## Screening films with (001) faces that contain platinum for a target work function

The question here is which of 10 films with (001) faces that contain platinum has a work function of 5.653 eV, within 0.060 eV. The work function is calculated one candidate at a time with PBE in GPAW 26.7.0. The following table lists the mean nearest-neighbour distance of each candidate, taken from earlier calculations.

```
candidate       crystal structure                     film  mean nearest-neighbour distance (Å)
Pt(001)                       fcc                    9.9 Å                                2.776
BaPtGe(001)                 P2_13                   13.7 Å                                2.688
Pd3Pt2(001)                     –  10 Å, Pt at the surface                                2.764
PtBiTe(001)                 P2_13                   10.1 Å                                2.729
TiAl3Pt(001)                    –  10 Å, Pt at the surface                                2.621
Al2CuAgPt(001)                  –   9 Å, Pt at the surface                                2.511
AlPt(001)                   P2_13                    9.8 Å                                2.565
PtRuSiGe(001)                P2_1                    9.9 Å                                2.400
PtSi(001)                    Pnma                   12.0 Å                                2.427
Au3Pt2(001)                     –  10 Å, Pt at the surface                                2.867
```

Since earlier results for films with (001) faces that contain platinum show that a larger mean nearest-neighbour distance mostly goes with a larger work function, the mean nearest-neighbour distance serves as a guide in this search.

Starting with PtSi(001), we obtain a work function of 4.704 eV.

Since the value is too low, the next candidate is TiAl3Pt(001), with a larger mean nearest-neighbour distance of 2.621 Å. Its result is 4.714 eV.

This is too low, so a crystal with a larger mean nearest-neighbour distance is next: Pt(001), whose mean nearest-neighbour distance is 2.776 Å. It gives 5.645 eV.

It matches the target of 5.653 eV within the tolerance, and the search stops after three runs.